**Finding the right density of states near the Fermi level among crystals of space group P4/mmm**

Calculations with PBE in Quantum ESPRESSO, made one candidate at a time, are used to find which of 14 crystals of space group P4/mmm reaches a density of states near the Fermi level of 0.19 states/eV per atom, within 0.04 states/eV per atom.

The table that follows sets out the mean nearest-neighbour distance for each candidate, taken from earlier calculations.

```
candidate  mean nearest-neighbour distance (Å)
PdPtW6                                   2.814
Sr2Fe2O5                                 2.043
Ti6PdPt                                  2.826
MnFePt6                                  2.757
LiHgO                                    2.184
Ta3W                                     2.837
CsLiCoF4                                 2.195
In2NiSn                                  2.855
La2VCrO6                                 2.107
Sr2ScVO6                                 2.091
TiAlBi2O6                                2.075
La2NiSiO6                                1.990
CaOsSeO2                                 2.263
ZnNiCu2                                  2.542
```

Looking at earlier results for crystals of space group P4/mmm, a larger mean nearest-neighbour distance generally comes with a higher density of states near the Fermi level. This trend, limited to crystals of space group P4/mmm, shapes the search. The search opens with In2NiSn, and the result is 0.50 states/eV per atom. To bring the value down, the next choice has a smaller mean nearest-neighbour distance: ZnNiCu2, at 2.542 Å, giving 0.29 states/eV per atom. That is too high, so the next candidate should have a smaller mean nearest-neighbour distance: CaOsSeO2, with 2.263 Å. It gives 0.42 states/eV per atom. Here the rule of thumb fails: the value for CaOsSeO2 moves away from the target, so the mean nearest-neighbour distance cannot be all that matters. The search carries on. To bring the value down, the next choice has a smaller mean nearest-neighbour distance: TiAlBi2O6, at 2.075 Å, giving 0.29 states/eV per atom. The last result is too high. Going to a smaller mean nearest-neighbour distance means La2NiSiO6, with 1.990 Å, and its result is 0.19 states/eV per atom. This crystal is the one the search set out to find.